**Finding a crystal with a given effective hole mass among crystals that contain beryllium**

This section searches 8 crystals that contain beryllium for one with an effective hole mass of 0.351 mₑ, to within 0.007 mₑ. Candidates are calculated one at a time with HSE06 in VASP.

Earlier calculations give the band gap for each candidate, as shown in the following table.

```
candidate,structure,band gap (eV)
Be2GeSnP4,I-4,1.6
Be2SiSnSb4,I-4,0.5
NaBeBi,P6_3/mmc,1.3
BeSe,zinc blende,3.5
MgZn2BeTe4,P3m1,2.6
Be4Te3Se,P-4m2,2.6
ZnBeTeSe,I-4m2,2.5
Be2SiSnSb3As,P1,0.6
```

Earlier results suggest a useful rule for crystals that contain beryllium: where the band gap is larger, the effective hole mass is mostly larger as well. The search followed this rule in choosing candidates.

1. Starting with Be4Te3Se, the calculated effective hole mass is 0.303 mₑ.
2. The value falls short of the target, and the search therefore moves to a larger band gap. For BeSe, with a band gap of 3.5 eV, the result is 0.351 mₑ.

The result agrees with the target of 0.351 mₑ within the tolerance, and the search among the crystals ends here.